In this example we had 11 crystals of space group Cmmm and wanted to find one with a Debye temperature of 136.12 K, within 20.00 K. We calculated the Debye temperature with PBE in the unnamed code, one candidate at a time.

Earlier calculations had given us the volume per atom for each candidate. The table below lists them.

\begin{tabular}{lr}
\hline
candidate & volume per atom (Å³) \\
\hline
NbW & 16.9 \\
Li7Pb2 & 18.7 \\
VWO4 & 10.8 \\
Cs2Rb3KBr6 & 38.2 \\
Sc3InN4 & 11.9 \\
Hf2SiGeO8 & 10.9 \\
Sc3GaN4 & 11.1 \\
NbRuO4 & 11.5 \\
Mo2P3F3 & 20.7 \\
TaMo & 16.9 \\
HfGeO4 & 11.3 \\
\hline
\end{tabular}

Our choice was guided by earlier results for crystals of space group Cmmm. In those, a larger volume per atom had mostly come with a lower Debye temperature.

We started with TaMo. Its Debye temperature was 312.09 K. Too high. We moved to a crystal with a larger volume per atom and chose Mo2P3F3, at 20.7 Å³. Its result was 415.90 K. With Mo2P3F3 the value went the wrong way, even though the rule of thumb said otherwise. The volume per atom was clearly not the only factor. We kept searching. We were above the target. Following the rule of thumb, we tried Cs2Rb3KBr6, whose volume per atom of 38.2 Å³ is larger. The result was 129.73 K. This crystal met the target of 136.12 K within the tolerance, so we stopped.